## Search among crystals that contain indium for a target minimum direct gap

Among 10 crystals that contain indium, one with a minimum direct gap of 2.31 eV, within 0.04 eV, was sought. Each candidate was calculated in turn with rSCAN in GPAW. The crystal structures had been relaxed with PBE+D3(BJ) before these calculations.

Each candidate's mean atomic mass was known beforehand, as listed here.

```json
[
  {"candidate": "InS", "structure": "R3m", "mean atomic mass (u)": 73.44},
  {"candidate": "In4TeSe2S", "structure": "P3m1", "mean atomic mass (u)": 97.11},
  {"candidate": "In4TeSeS2", "structure": "P3m1", "mean atomic mass (u)": 91.25},
  {"candidate": "InSe", "structure": "P-6m2", "mean atomic mass (u)": 96.90},
  {"candidate": "In4SeS3", "structure": "P3m1", "mean atomic mass (u)": 79.30},
  {"candidate": "In4Se3S", "structure": "P3m1", "mean atomic mass (u)": 91.03},
  {"candidate": "In2SeS", "structure": "R3m", "mean atomic mass (u)": 85.17},
  {"candidate": "AlInS3", "structure": "Cm", "mean atomic mass (u)": 47.60},
  {"candidate": "Ga3InSeS3", "structure": "P3m1", "mean atomic mass (u)": 62.39},
  {"candidate": "InS", "structure": "P-6m2", "mean atomic mass (u)": 73.44}
]
```

For crystals that contain indium, earlier results indicated that the minimum direct gap is mostly smaller where the mean atomic mass is higher. This was used to pick candidates. First, InSe was calculated, giving 0.66 eV. The value fell short of the target, so the search moved to a lower mean atomic mass, taking AlInS3 (47.60 u). It gave 2.29 eV. The search ended here, since this crystal was the one being looked for.